We now seek, among 14 crystals that contain sulfur, a crystal with a minimum direct gap of 1.3 eV, allowing 0.1 eV. The minimum direct gap is obtained with mBJ in VASP 6.6.1 for one candidate after another. A word on the structures: they were relaxed with PBE before the calculations reported here. The following table lists the known mean atomic mass of every candidate.

| candidate | structure | mean atomic mass (u) |
|---|---|---|
| NaAgH2S2 | Pccm | 32.83 |
| ZnSO4 | Pnma | 26.91 |
| LuAgSO | I-4m2 | 82.72 |
| RbHf2AlS5O | Amm2 | 64.57 |
| Pb2TeS | P4/mmm | 143.51 |
| CdHgSeS | Pmm2 | 106.01 |
| Cs2CdAu4S4 | Ibam | 117.67 |
| LiPS3 | C2/m | 26.82 |
| NaCuH2S2 | Pccm | 25.45 |
| PbS | rock salt | 119.63 |
| Li2HfWS6 | R3 | 56.86 |
| AlGaCu2S4 | I-4 | 44.00 |
| AgPS3 | C2/m | 47.00 |
| Sr2ScS3F | I4mm | 47.91 |

Within crystals that contain sulfur, earlier results show a higher mean atomic mass mostly paired with a smaller minimum direct gap, and this is what guides the choice here. The first candidate is AgPS3, whose minimum direct gap comes out as 2.2 eV. This is too high, so the next candidate should have a higher mean atomic mass: RbHf2AlS5O, with a mean atomic mass of 64.57 u. It gives 2.1 eV. To bring the value down, we move to a higher mean atomic mass and take LuAgSO, at 82.72 u. The calculation gives 2.5 eV. Contrary to the rule of thumb, LuAgSO lies further from the target. Evidently the mean atomic mass is not the whole story, and we continue. Since the value is too high, the next candidate is Cs2CdAu4S4, with a higher mean atomic mass of 117.67 u. Its result is 3.1 eV. Against expectation, Cs2CdAu4S4 ends up further from the target. The mean atomic mass is a guide, not a law, and the search continues. Since the value is too high, the next candidate is Pb2TeS, with a higher mean atomic mass of 143.51 u. Its result is 0.7 eV. Too low. Following the rule of thumb, we choose PbS, whose mean atomic mass of 119.63 u is lower, and find 1.2 eV. This crystal is therefore the one we were looking for.